**Minimum direct gap of SiO2 (C222_1) as a function of biaxial strain in the (001) plane**

We search for the biaxial strain in the (001) plane that brings the minimum direct gap of SiO2 (C222_1) to 7.47 eV. The tolerance is 0.01 eV. All runs use HSE06@PBE in GPAW. Before these calculations, the structures had been relaxed with PBEsol. We can run at -2, -1, 0, +1 and +2 %. No other settings are possible.

A run at 0 % comes first. It gives 7.43 eV. The value is below the target. The direction is not yet known, so a second run follows at +1 %. It gives 7.38 eV. A straight line through the two latest points suggests -0.8 %. Running at -1 %, as close as the settings allow, gives 7.47 eV. This is close enough to the target of 7.47 eV. The search is complete.